### Screening crystals of space group P3m1 for a target lattice thermal conductivity at 300 K

The task is to find which of 12 crystals of space group P3m1 has a lattice thermal conductivity at 300 K of 131.3 W/(m K), within 2.0 W/(m K). The lattice thermal conductivity at 300 K is calculated for one candidate at a time with PBEsol in VASP.

Earlier calculations give the transverse speed of sound of each candidate, listed below.

```
candidate,transverse speed of sound (km/s)
AlBP2,5.22
YScInN3,4.08
Ga3SbAsP,2.70
GaIn2P3,2.82
LaYO3,2.53
In3SbAsP,2.10
InCuSe2,1.78
ZnCd2Te3,1.68
YScAlN3,4.96
YScGaN3,3.70
Al2GaN3,5.18
MgZn2O3,2.98
```

Earlier results for crystals of space group P3m1 show that those with a higher transverse speed of sound mostly have a higher lattice thermal conductivity at 300 K. The search uses this to choose the next candidate.

The first run, for GaIn2P3, yields a lattice thermal conductivity at 300 K of 33.7 W/(m K).

To raise the result, the search moves to a higher transverse speed of sound, choosing Al2GaN3 (5.18 km/s). Its result is 130.7 W/(m K).

The value meets the target 131.3 W/(m K) within the tolerance, so this crystal is the result of the search.